### Search over thickness of a film with (010) faces for a prescribed ionisation energy of AlGa3SbAs3 (Cm)

Target: ionisation energy of AlGa3SbAs3 (Cm) equal to 4.890 eV, tolerance 0.020 eV. Variable: thickness of a film with (010) faces. Method: PBEsol. Program: Quantum ESPRESSO. Runs are available only at the following settings: 4.1, 6.1, 8.2 and 10.2 Å.

The first run is made at 8.2 Å and gives 4.940 eV. Result too high. To establish the direction, the next run is at 6.1 Å: 4.978 eV. Reversing direction, the run at 10.2 Å gives 4.895 eV. This value lies within the tolerance around the target of 4.890 eV, so the search stops here.